Calculations with PBE in GPAW 26.7.0 are used to identify the biaxial strain in the (0001) plane that brings the minimum direct gap of Si3N4 (P31c) to 4.51 eV, within 0.02 eV. For this purpose, computations are limited to the values -1, -0.5, 0, +0.5 and +1 %.

The starting point is 0 %, which gives 4.72 eV. The value exceeds the target, but one run gives no indication of the direction to take. A second run at −0.5 % gives 4.82 eV.

A linear estimate based on the last two results places the target near +1.05 %. The run is therefore made at +1 %, the closest available setting, and yields 4.52 eV. With this result the target of 4.51 eV is met within the tolerance, and the search is complete.